# Choice of biaxial strain in the (110) plane for a target minimum direct gap of NbAlPb2O6 (P4/mmm)

Target: a minimum direct gap of 1.07 eV for NbAlPb2O6 (P4/mmm), within 0.01 eV. The biaxial strain in the (110) plane is varied, and each run is calculated with PBEsol in VASP 6.6.1. Results can be obtained for 0, +1.2, +2.4 and +3.6 %, but not for intermediate or other settings.

The first run, at +2.4 %, gives 1.00 eV. This lies below the target. To find the direction, a second run is made at +3.6 %, which gives 1.07 eV. With the target of 1.07 eV met within tolerance, no further run is needed. The search took two runs.